# Search among crystals that contain zirconium for a given elastic constant C12

Which of 14 crystals that contain zirconium has an elastic constant C12 of 162.3 GPa, within 4.0 GPa? The elastic constant C12 is calculated with rigid-ion Morse in LAMMPS 22 Jul 2025, one candidate at a time.

The table gives the mean nearest-neighbour distance of the candidates, known from earlier calculations.

| candidate | mean nearest-neighbour distance (Å) |
|---|---|
| BaSrZrSnO6 (P4/mmm) | 2.2309 |
| Sr3ZrTi2O9 (P4/mmm) | 2.1367 |
| BaSr2Zr3O9 (P4/mmm) | 2.2551 |
| Sr3ZrTiO7 (I4mm) | 2.1446 |
| BaZrAl2O6 (P4/mmm) | 2.0027 |
| ZrTiZn2O6 (R3) | 1.9812 |
| ZrMnO3 (R3c) | 2.0964 |
| ZrO2 (fluorite) | 2.2053 |
| Ba3ZrSn2O9 (P4/mmm) | 2.2382 |
| ZrGeO4 (I4_1/amd) | 1.7682 |
| Mg2ZrSiO6 (R3) | 1.9051 |
| Ba3Zr2SnO9 (P-3m1) | 2.2503 |
| Ca3ZrTi2O9 (P4/mmm) | 2.1014 |
| Sr2ZrTiO6 (P4/mmm) | 2.1473 |

For crystals that contain zirconium, earlier results link a larger mean nearest-neighbour distance to a lower elastic constant C12 in most cases. The choice of the next candidate follows this trend. First comes Mg2ZrSiO6. Its elastic constant C12 is 143.6 GPa. To raise the result, a crystal with a smaller mean nearest-neighbour distance is taken: ZrGeO4 (1.7682 Å). Its result is 164.9 GPa. This is the crystal that was looked for, and the search stops here.